# Adjusting biaxial strain in the (0001) plane to reach a target Fermi velocity in CoCuAg2 (P-6m2)

To find the biaxial strain in the (0001) plane that gives CoCuAg2 (P-6m2) a Fermi velocity of 4.658 ×10⁵ m/s (within 0.009 ×10⁵ m/s), we ran a series of PBE calculations in PySCF. For this question, the choice is limited to -0.5, 0, +0.5 and +1 %, since those are the only settings at which runs are possible.

Starting at +0.5 %, we obtain 4.718 ×10⁵ m/s. Too high. One run is not enough to know which way to go, so the next run is at +1 %. It gives 4.658 ×10⁵ m/s. That result is close enough to the target, and the search ends.